Finding a target minimum direct gap among crystals that contain silicon

Among 11 crystals that contain silicon, we look for a minimum direct gap of 0.47 eV. A deviation of up to 0.10 eV is accepted. Candidates are calculated one by one with PBE, using GPAW 26.7.0.

Each candidate's volume per atom has been calculated before. The values are listed below.

| candidate | structure | volume per atom (Å³) |
|---|---|---|
| SiCO4 | F-43m | 13.7 |
| Cu2SiPbSe4 | I-4 | 25.4 |
| Si5Ge3 | Cmm2 | 21.7 |
| Sr6SiGeO2 | Pmma | 26.3 |
| BeSiAs2 | I-42d | 19.4 |
| HfTiSi2O8 | I-4m2 | 10.6 |
| Zr2HfSiO8 | I-4 | 10.9 |
| TiSi3C4 | P-4m2 | 11.2 |
| SiC | wurtzite | 10.6 |
| Si3Ge | Imm2 | 21.3 |
| Si5Ge | P31m | 21.0 |

In crystals that contain silicon, volume per atom and minimum direct gap mostly move in opposite directions: a larger volume per atom goes with a smaller minimum direct gap. Earlier results show this, and we use it here. The search begins with SiC, which gives 3.94 eV. The result is above the target. Next: a crystal with a larger volume per atom, namely Si5Ge3 (21.7 Å³). Result: 0.43 eV. So the search ends with this crystal, close enough to 0.47 eV.